Setting the uniaxial stress of Ba2TiSnO6 (P4/mmm) by varying the strain along [001] under uniaxial stress

At which strain along [001] under uniaxial stress does the uniaxial stress of Ba2TiSnO6 (P4/mmm) reach -6.79 GPa, within 0.60 GPa? Calculations with r2SCAN in VASP answer this. Runs can only be done at -2.4, -1.2, +1.2 and +2.4 %. Nothing in between is available.

We start at +2.4 % and obtain 5.28 GPa. The value so far is too high. Since more stretching needs more tensile stress, the next run moves to -1.2 %, which gives -3.13 GPa. A straight line through the two latest runs crosses the target at about -2.8 %. The run at -2.4 %, nearest to this, gives -6.63 GPa. This lies within the tolerance, and the search ends.